Searching films with (10-10) faces for a target surface energy

Target: a surface energy of 1.8 J/m², within 0.1 J/m², among 12 films with (10-10) faces. Candidates were calculated one by one with PBEsol in GPAW 26.7.0.

The mean nearest-neighbour distance of each candidate is already known from earlier calculations:

```
candidate,crystal structure,film,mean nearest-neighbour distance (Å)
Ga2InTl3C3(10-10),P-62m,16.0 Å,2.346
Ti2NbAl3(10-10),P-3m1,11.7 Å,2.653
MoP(10-10),NiAs type,5.5 Å,2.397
SiC(10-10),NiAs type,7.4 Å,1.986
HgS(10-10),P3_221,11.9 Å,2.360
AlP(10-10),NiAs type,9.3 Å,2.485
TaVC2(10-10),R-3m,5.3 Å,1.964
TaNb2N3(10-10),R32,7.3 Å,2.129
Pb3SeS2(10-10),P-3m1,7.3 Å,2.730
BaTaS3(10-10),P6_3/mmc,11.7 Å,2.614
Ta2NbC3(10-10),P-3m1,10.9 Å,2.113
VPtSi(10-10),P6_3/mmc,7.3 Å,2.363
```

Going by earlier results for films with (10-10) faces, candidates with a larger mean nearest-neighbour distance should mostly have a lower surface energy, so the choice is made on that basis.

The first candidate is TaNb2N3(10-10), with a surface energy of 3.3 J/m². The value is too high, so the next candidate, MoP(10-10), has a larger mean nearest-neighbour distance (2.397 Å). It yields 1.8 J/m². This crystal matches the target of 1.8 J/m², and the search stops.